The aim is a density of 5.369 g/cm³ (tolerance 0.020 g/cm³) for In2SbP (P3m1), to be reached by adjusting the share of P replaced by As. All runs are carried out with VASP 6.6.1 at the RPBE+D3 level. Calculations are available only at the settings 0, 33.3, 66.7 and 100 %.

At 33.3 %, a value of 5.228 g/cm³ is obtained. As the result is too low and a single run does not indicate the direction, a second calculation is performed at 100 %, yielding 5.420 g/cm³. A straight line through the last two runs reaches the target at about 82 %. The nearest available setting, 66.7 %, gives 5.327 g/cm³. The search ends without a suitable setting. The neighbouring settings 66.7 % and 100 % give results on either side of the target, 5.369 g/cm³, and both lie outside the tolerance. The nearest result, 5.327 g/cm³, belongs to 66.7 %. Linear interpolation places the target at about 82 %.